Our target is a band gap of 2.987 eV, within 0.100 eV, among 15 crystals of space group C2/m. The band gap is calculated one crystal at a time with PBEsol in Quantum ESPRESSO 7.5.

For reference, these are the mean nearest-neighbour distances of the candidates from earlier calculations.

```
candidate   mean nearest-neighbour distance (Å)
TiNi4W                                     2.52
HfTi3O8                                    1.96
ZnGa4Ni                                    2.43
Al2Ga2GeO8                                 1.84
Li2LaAlO4                                  1.90
Cu2P2O7                                    1.60
HfTiNb2C4                                  2.20
ScTaO4                                     1.93
GaIn3Cu4O8                                 1.90
Zr6As5C                                    2.48
TiSiO4                                     1.81
Mg4ZrTiO8                                  1.99
Ta5NbRu6                                   2.69
Sr2AgAuO4                                  2.16
Cu2P2Se7                                   2.29
```

We can use a trend from earlier results. For crystals of space group C2/m, the band gap is mostly smaller where the mean nearest-neighbour distance is larger.

Starting with Ta5NbRu6, we get 0.000 eV.

That is too low, so next we take a crystal with a smaller mean nearest-neighbour distance: Mg4ZrTiO8, whose mean nearest-neighbour distance is 1.99 Å. It gives 3.012 eV.

This is the crystal we were looking for, found after two runs.